**ZnGeO3 (C2/c): setting the band gap by varying the strain along [001] under uniaxial stress**

A band gap of 2.096 eV, within 0.001 eV, is targeted for ZnGeO3 (C2/c) by varying the strain along [001] under uniaxial stress. All runs were made in CP2K with PBE+D3(BJ). Geometries were taken from a previous relaxation with PBE. Runs can only be performed at the following settings: 0, +1.2, +2.4 and +3.6 %.

The initial run was done at 0 % and yields 2.090 eV. A result that is too low at the edge of the range leaves only one direction open. Accordingly, +2.4 % was chosen next, giving 2.096 eV. With this, the tolerance is satisfied and the search was stopped.